**A search among crystals of space group P6_3/mmc for a given density**

The aim is to find, among 11 crystals of space group P6_3/mmc, one whose density is 10.62 g/cm³ within 0.30 g/cm³. Candidates are done one at a time, with AM05 in VASP.

The candidates and their known mean atomic mass are as follows:

| candidate | mean atomic mass (u) |
|---|---|
| Ge | 73 |
| Sn | 119 |
| TiO2 | 27 |
| NaBr | 51 |
| AlCuO2 | 31 |
| Ni2Si | 48 |
| Pt2Si | 139 |
| Pd2Si | 80 |
| Co2Si | 49 |
| Ag | 108 |
| Li3Sb | 36 |

Earlier results for crystals of space group P6_3/mmc show that a higher mean atomic mass mostly goes with a higher density. This guides the choice among the candidates. First comes Pt2Si, with a density of 16.04 g/cm³. The value is too high. So the next pick is Pd2Si, whose mean atomic mass is lower, at 80 u. It gives 9.70 g/cm³. This is below the target. A candidate with a higher mean atomic mass is needed, and Ag (108 u) is chosen. It gives 10.73 g/cm³. Its value meets the target of 10.62 g/cm³. This is the crystal that was looked for.